Screening films that contain silicon by ionisation energy

Among 10 films that contain silicon, we search for an ionisation energy of 6.363 eV, with a tolerance of 0.090 eV. The ionisation energy is calculated for one candidate after another, with PBEsol in GPAW. The following table gives the band gap of every candidate, taken from earlier calculations.

```
candidate,crystal structure,film,band gap (eV)
Si2Sn(100),Imma,"8.1 Å, H-capped",0.66
Si5S2O8(0001),–,"9 Å, S at the surface",2.90
Si6GeC(010),Cm,3.7 Å,0.70
Si3GeSn2(100),I-4m2,"6.2 Å, H-capped",0.98
In2SiSnO7(010),Cm,4.4 Å,1.78
Si2CN4(100),Aea2,13.8 Å,3.73
CsRbSiI5Br(010),Imm2,15.9 Å,0.30
Mg4SiGe(11-20),R-3m,9.0 Å,0.44
ZnSiO3(11-20),R3m,6.3 Å,2.76
SiGe2Sn(010),Fmm2,"14.8 Å, H-capped",0.27
```

Among films that contain silicon, a larger band gap mostly goes with a higher ionisation energy. This is known from earlier results. It guided my choice.

For Si6GeC(010), the first candidate, we get 5.106 eV. The value is too low, so the next crystal needs a larger band gap. We try In2SiSnO7(010) (1.78 eV) and get 6.319 eV. This is within the tolerance of the target. So this is the crystal we were looking for.